# Finding the thickness of a film with (0001) faces at which Li (hcp) reaches the wanted mean nearest-neighbour distance

To see where the mean nearest-neighbour distance of Li (hcp) comes to 2.976 Å within 0.003 Å, I varied the thickness of a film with (0001) faces and calculated each case with PET-MAD-S 1.6 in UPET 0.3.1. I can't choose the setting freely. The runs can be done at 5.1, 7.6, 10.2 and 12.7 Å and at no other values.

My first run, at 7.6 Å, gave 3.017 Å. That is too high, and from one run I couldn't tell which way to go, so I tried 5.1 Å next. It gave 2.975 Å. This meets the target of 2.976 Å within the tolerance, and I ended the search after two runs.